**Screening lead-doped crystals that contain arsenic by substitution energy**

Target: substitution energy of 1.21 eV ± 0.05 eV among 11 lead-doped crystals that contain arsenic. Candidates are calculated one by one with SevenNet-l3i5 in SevenNet. Each candidate's distance to the site's neighbours is already known from earlier calculations, as listed below.

```
candidate	crystal structure	defect	mean distance to neighbours (Å)
Al5InSb3As3	P3m1	Pb-doped, cell of 48 atoms	2.804
Al4As3P	Pmm2	Pb-doped, cell of 32 atoms	2.746
AlInSbAs	P3m1	Pb-doped, cell of 36 atoms	2.861
NaZnAs	P4/nmm	Pb-doped, cell of 24 atoms	2.857
Al2GaAsP2	P3m1	Pb-doped, cell of 24 atoms	2.672
AlInAs2	P-4m2	Pb-doped, cell of 32 atoms	2.791
CrNiAs	P-62m	Pb-doped, cell of 27 atoms	2.573
SrAgAs	P6_3/mmc	Pb-doped, cell of 24 atoms	2.880
AlIn5As6	Cm	Pb-doped, cell of 24 atoms	2.778
In4AsP3	Cm	Pb-doped, cell of 32 atoms	2.733
Al4Ga2Sb5As	P3m1	Pb-doped, cell of 48 atoms	2.934
```

In earlier results for lead-doped crystals that contain arsenic, distance to the site's neighbours and substitution energy mostly move in opposite directions: a larger distance to the site's neighbours goes with a lower substitution energy. The next candidate is chosen on that basis. Starting with Pb-doped Al4As3P: 1.63 eV. Too high, so a crystal with a larger distance to the site's neighbours is next: Pb-doped NaZnAs (distance to the site's neighbours 2.857 Å). It gives 1.23 eV. Pb-doped NaZnAs is within tolerance (1.23 eV). Total: two runs.